For FeCo (CsCl type), the strain along [111] under uniaxial stress is to be found at which the volume per atom comes to 11.347 Å³ ± 0.010 Å³. Each setting is calculated with PET-OMat-S in UPET. Within this protocol, a run can be made at each of -2, -1, 0, +1 and +2 %, and at no setting outside this list.

Starting at 0 %, the result is 11.478 Å³.

Because stretching a crystal usually gives it more volume, a result that is too high tells us which side to search next. The protocol takes -2 % and obtains 11.348 Å³.

The deviation from the target is now within the tolerance. The search therefore ends after two runs.